**Screening of films that contain oxygen for a given electron affinity**

The aim was to find which of 10 films that contain oxygen has an electron affinity of 3.2 eV, within 0.1 eV. Candidates were calculated one after another using HSE06@PBE in GPAW 26.7.0. All structures were first relaxed with PBE, a method other than the one used here. The band gap of each candidate is known from earlier calculations and is listed below.

```
candidate     crystal structure    film  band gap (eV)
SnCO4(100)                  I-4   4.8 Å           3.70
ZnWO4(001)                 P2/c   5.0 Å           5.74
Al2CO(11-20)              P-6m2  10.4 Å           3.32
CsClO4(001)               F-43m  16.2 Å           7.08
SiGeN2O(010)                 Cc  11.4 Å           3.72
ZrHf3O8(010)               Cmmm  10.4 Å           4.63
BaO2(001)                I4/mmm  10.4 Å           4.12
Si3GeO8(010)               Immm   9.1 Å           4.80
InHO2(100)               Pmn2_1  11.7 Å           3.01
LaClO(100)               P4/nmm   4.1 Å           6.92
```

Among films that contain oxygen, a larger band gap mostly goes with a smaller electron affinity, according to earlier results. We use this to guide the search.

1. We started with SnCO4(100), which gave 5.5 eV.
2. The last result exceeded the target. We therefore moved to a larger band gap and calculated ZnWO4(001) (5.74 eV), obtaining 3.4 eV.
3. With the result above the target, we turned to LaClO(100), whose band gap of 6.92 eV is larger. It yielded 1.1 eV.

The search ended without a match. Given the results so far and the rule that guided the search, the wanted crystal should have a band gap between 5.74 eV and 6.92 eV. None of the untried candidates falls within this interval. The closest result was that of ZnWO4(001), at 3.4 eV.